This memo describes a search among 12 crystals of three elements for a crystal whose effective electron mass is 0.404 mₑ, within 0.040 mₑ. Each candidate is calculated in turn with PBEsol+D3(BJ) in GPAW 26.7.0. Structural relaxation was done in advance with r2SCAN, and these calculations start from the relaxed structures. Earlier calculations give the band gap of each candidate, as listed below.

```
candidate         band gap (eV)
ZnCdSe2 (P3m1)             0.60
Ga5As3P2 (Imm2)            0.95
Al2SeS2 (Imm2)             1.13
Zn5HgTe6 (Pm)              0.66
MgCdSe2 (P3m1)             1.16
Au5Cl4F (I4/mmm)           0.89
KClF4 (I4/mcm)             3.48
BeCd4Se5 (I-4)             0.89
ZnPb2O3 (C2/m)             1.81
ZnGe2O3 (C2/m)             1.88
ZnCd3Se4 (Pm)              0.53
Ge2PN3 (P2_1)              0.76
```

In earlier results for crystals of three elements, the band gap and the effective electron mass mostly rise together, so that a larger band gap tends to mean a larger effective electron mass. The candidates are picked with this in mind. Starting with ZnCd3Se4, the calculated effective electron mass is 0.058 mₑ. Since the value is too low, the next choice is Al2SeS2, with a larger band gap of 1.13 eV. The result is 0.398 mₑ. This crystal meets the requirement, and the search ends here.